**Setting the pressure to reach a wanted volume per atom for YSe (rock salt)**

We want the pressure that brings the volume per atom of YSe (rock salt) to 22.46 Å³, with a tolerance of 0.05 Å³. To find it, we run calculations with PBEsol in VASP at several settings. The available settings are limited to 0, 1, 2, 3 and 4 GPa.

We start at 0 GPa. The result is 23.05 Å³.

The value so far is too high. Since pressure lowers the volume per atom, the next setting should be 1 GPa. It gives 22.79 Å³.

A straight line through the last two runs reaches the target at about 2.3 GPa. The nearest available setting is 2 GPa, and it gives 22.55 Å³.

We moved in the right direction, just not far enough. The next run, at 3 GPa, gives 22.32 Å³.

The target of 22.46 Å³ lies between the results for 2 GPa and 3 GPa, which are neighbours among the available settings, but neither result is within the tolerance. The closest is 2 GPa, with 22.55 Å³. A straight line between the two results would reach the target at about 2.4 GPa.